# Tuning the strain along [001] under uniaxial stress to reach a chosen minimum optical phonon frequency in TiSi (Cmmm)

Which strain along [001] under uniaxial stress brings the minimum optical phonon frequency of TiSi (Cmmm) to 153.74 cm⁻¹? We accept anything within 0.40 cm⁻¹. To find out, we run LDA in SIESTA. Nothing between the listed points is computed. The available settings are -2.4, -1.6, -0.8 and 0 %.

The search begins at 0 %, which gives 145.86 cm⁻¹. At the extreme setting used first, the computed value is too low. The remaining settings lie on a single side, and -0.8 % is taken next. It gives 148.73 cm⁻¹. The last two runs define a straight line. That line reaches the target around -2.20 %. So we go to -2.4 %, which gives 153.95 cm⁻¹. This meets the target 153.74 cm⁻¹ within the tolerance. No more runs are needed.